**Worked solution: matching the density of C5F4 (P2_1/c) by choice of pressure**

Question: for which pressure is the density of C5F4 (P2_1/c) equal to 2.31 g/cm³, within 0.01 g/cm³? I settle it with calculations at the rVV10 level in VASP. For the calculations, I am limited to 0, 0.5, 1 and 1.5 GPa.

Starting at 0.5 GPa, I get 2.21 g/cm³. With the value too low, I use the fact that pressure raises the density and pick 1.5 GPa next. This gives 2.30 g/cm³. That is close enough to the target of 2.31 g/cm³, and I stop.